# Adjusting the transverse strain of TlPd5As (P4/mmm) by varying the strain along [100] under uniaxial stress

For TlPd5As (P4/mmm), the strain along [100] under uniaxial stress is to be found at which the transverse strain comes to -0.367 % ± 0.080 %. Each setting is calculated with PET-OMat-S in UPET 0.3.1. Calculations are available only at the following settings: -2, -1, +1 and +2 %.

A first calculation at -2 % returns 0.825 %. The value so far is too high. Since a crystal that is stretched in one direction usually shrinks across it, the next run moves to -1 %, which gives 0.392 %. Assuming a straight-line dependence through the last two runs, the target would be met at about +0.8 %. At +1 %, the nearest available setting, the result is -0.384 %. This value satisfies the tolerance, so the protocol stops at this point.